Among 13 crystals of four elements, which reaches an elastic constant C33 of 322.48 GPa to within 10.00 GPa? UPET calculations with PET-OMAD-S+D3(BJ), one candidate at a time, will tell.

For every candidate, the formation energy is already available from previous calculations and is listed below.

```
candidate   structure  formation energy (eV/atom)
Y2Al3GaN6        P3m1                      -1.272
Al3AsPN          P3m1                      -0.477
Cd5Te2Se2S        R3m                      -0.407
WMoTe2S2        P-6m2                      -0.511
YInB2N4           R3m                       0.158
AlGaIn4As6       P3m1                      -0.163
Be3CdSe3S         R3m                      -0.703
Al4GaInN6          R3                      -1.129
Al5SbAs2P2      I-4m2                      -0.330
Zn2BeSeS2       I-4m2                      -0.841
Mg2ZnCdS4        P3m1                      -1.117
Y2ScGaN4          R3m                      -1.561
MgZn2SeS2        P3m1                      -0.973
```

Among crystals of four elements, a higher formation energy has mostly gone with a lower elastic constant C33 in earlier results, and the search uses this. The first candidate is Be3CdSe3S, with an elastic constant C33 of 135.79 GPa. Below the target. Next is Y2ScGaN4, whose formation energy is lower at -1.561 eV/atom, with a result of 356.13 GPa. Linear estimate: formation energy ≈ -1.430 eV/atom. Closest remaining candidate: Y2Al3GaN6, at -1.272 eV/atom. Result: 483.01 GPa. Against the rule of thumb, the value for Y2Al3GaN6 is further from the target. The formation energy is clearly not the whole story. Since that is too high, Zn2BeSeS2, with a higher formation energy of -0.841 eV/atom, is next. Result: 116.54 GPa. From the last two results, a linear estimate puts the target near a formation energy of -1.083 eV/atom. The next candidate is therefore Mg2ZnCdS4, with -1.117 eV/atom. It gives 105.89 GPa. Mg2ZnCdS4 breaks the rule of thumb: its result lies further from the target, so more than the formation energy plays a part. Since that is too low, Al4GaInN6, with a lower formation energy of -1.129 eV/atom, is next. Result: 329.18 GPa. It meets the target 322.48 GPa, and the search ends with this crystal.